The task is to find, among 10 crystals of four elements, a crystal with a density of 2.26 g/cm³, to within 0.10 g/cm³. Each candidate is calculated separately with r2SCAN+D3(BJ) in GPAW. The mean atomic mass needs no new calculation. Its values for all candidates are:

```
candidate   structure  mean atomic mass (u)
NbRhTe2Se2         Pm                   101
PtSnSe2S2        P2/m                    89
WSnSeS3          P3m1                    80
InSbTe2Se         R3m                   114
Nb3MoSeS7        P3m1                    57
AlB5P2N4         Amm2                    17
NaGaTeSe          R3m                    75
AlGaIn2N4          Pm                    48
Ga2BAs2P         Imm2                    55
Ga4SiGeSe2        I-4                    67
```

Among crystals of four elements, a higher mean atomic mass has mostly gone with a higher density in earlier results. The search uses this to choose candidates.

For Nb3MoSeS7, the first candidate, the calculation gives 4.85 g/cm³. This is too high, so the next candidate has a lower mean atomic mass: AlB5P2N4, with 17 u. It gives 2.32 g/cm³. With this result the target of 2.26 g/cm³ is met, and the search among the crystals is complete.